## Finding the strain along [110] under uniaxial stress that gives Zn2NiPd (P4/mmm) the wanted density of states near the Fermi level

The question here is which strain along [110] under uniaxial stress gives Zn2NiPd (P4/mmm) a density of states near the Fermi level of 0.49 states/eV per atom, within 0.01 states/eV per atom, and we settled it with PBE calculations in VASP. The available runs are restricted to -1.6, -0.8, 0, +0.8 and +1.6 %, and intermediate settings were not computed.

At 0 %, the starting point, the result is 0.42 states/eV per atom. As the result is too low and the direction is not yet known, a second run at +1.6 % followed, giving 0.39 states/eV per atom.

Moving the wrong way, the result called for a run on the other side, at -0.8 %, which yields 0.46 states/eV per atom. A linear estimate from the last two runs points to about -1.83 %. We used -1.6 %, as near to this as possible, and found 0.49 states/eV per atom. The target, 0.49 states/eV per atom, is thus reached within the tolerance after four runs, and the search ends.

All of these runs are collected in the following table in the order in which they were carried out.

```
strain (%)	DOS within 0.2 eV of the Fermi level (states/eV per atom)
0	0.42
1.6	0.39
-0.8	0.46
-1.6	0.49
```